At which biaxial strain in its plane does the mean nearest-neighbour distance of ZrCl (single layer) reach 2.593 Å, within 0.001 Å? This is determined by calculations with LDA in CP2K. No settings other than -0.8, 0, +0.8 and +1.6 % were considered in the calculations.

The first run, at 0 %, gives 2.586 Å. The next run used +1.6 %, which gave 2.593 Å. This setting was chosen on the side indicated by physics, since stretching a crystal usually moves its atoms apart and the preceding value was too low. The deviation from the target is within the tolerance. The search was therefore closed.